## Determination of the biaxial strain in the (100) plane at which AlWO4 (C2/m) attains a prescribed volume per atom

The task is to find the biaxial strain in the (100) plane at which the volume per atom of AlWO4 (C2/m) reaches 9.949 Å³, within 0.010 Å³. This is answered by calculations with PBEsol in VASP. A run may be performed at each of the settings 0, +1, +2 and +3 %, but at no other setting.

A first run is made at +1 %. It gives 10.037 Å³.

The result so far is too high, and since stretching a crystal usually gives it more volume, the setting 0 % is the appropriate next step. It gives 9.945 Å³.

This is within the tolerance, and the search ends here.

By interpolation between the runs, a value of exactly 9.949 Å³ corresponds to about +0.04 %.